The question is which of 14 crystals that contain oxygen has an effective hole mass equal to 2.07 mₑ to within 0.07 mₑ. Candidates are calculated one after another with PBEsol+U, using Quantum ESPRESSO. Structures used in these calculations had been relaxed with PBEsol.

For each candidate, the band gap from earlier calculations is as follows.

```
candidate   structure  band gap (eV)
SrHfTiPbO6       Pmm2          2.763
Mg4TiSiO8       F-43m          4.872
MgZn2CdO4        Ima2          1.009
ZnO          wurtzite          1.222
TiC2O6           C222          2.847
TiSnO3           P4mm          1.226
CuPb2BrO2        R-3m          1.887
MgTiO3            R3m          2.231
Mg2TiSnO6          R3          3.329
Mg4SiGeO8       F-43m          3.911
HfTiPb2O6        Imm2          2.600
Cs2CuAuO4        Amm2          0.937
Na3Co3GeO8       P2/m          2.379
Sr2TiO4        I4/mmm          2.260
```

Earlier results for crystals that contain oxygen show that those with a larger band gap mostly have a larger effective hole mass. This guides the choice of candidates.

Candidate 1: TiC2O6. Calculated effective hole mass: 1.98 mₑ. Below target. Selecting a larger band gap: Mg2TiSnO6, band gap 3.329 eV, result 1.77 mₑ. For Mg2TiSnO6, the deviation from the target increased, against the expected tendency. This shows that band gap is not the only factor. The search proceeds. Since the value falls short of the target, the search moves to a larger band gap. Mg4SiGeO8, at 3.911 eV, gives 2.09 mₑ. This is the crystal that was looked for. No further candidates are examined.